# ZnCd2Cl6 (P-3m1): the strain along [11-20] under uniaxial stress at which a target minimum direct gap is reached

This page records a search for the strain along [11-20] under uniaxial stress that gives ZnCd2Cl6 (P-3m1) a minimum direct gap of 4.325 eV, within 0.007 eV. All runs were made with r2SCAN+D3(BJ) in GPAW 26.7.0. Runs may be carried out at 0, +1.5, +3 and +4.5 %, and at no other settings.

The search is started at 0 %, where 4.346 eV results. Too high a value was returned by the first run, made at an extreme setting. This left settings on a single side, of which +1.5 % was taken next. It gave 4.311 eV. The target of 4.325 eV could not be met within the tolerance. It lies between the results for 0 % and +1.5 %, two neighbouring settings, of which +1.5 % comes closer with 4.311 eV. Interpolating linearly between the two results, 4.325 eV is reached at about +0.9 %.